Goal: find the pressure at which the lattice parameter c of Co2PtMo (I4/mmm) reaches 5.5938 Å, within 0.0030 Å. We run PBEsol calculations in VASP. The only settings we can calculate are 0, 2.5, 5, 7.5 and 10 GPa.

We start at 0 GPa and get 5.6122 Å.

We know that pressure usually shortens the lattice parameters. With the value too high, the next setting is 2.5 GPa, and it returns 5.5949 Å.

That is within the tolerance. The search takes two runs in total.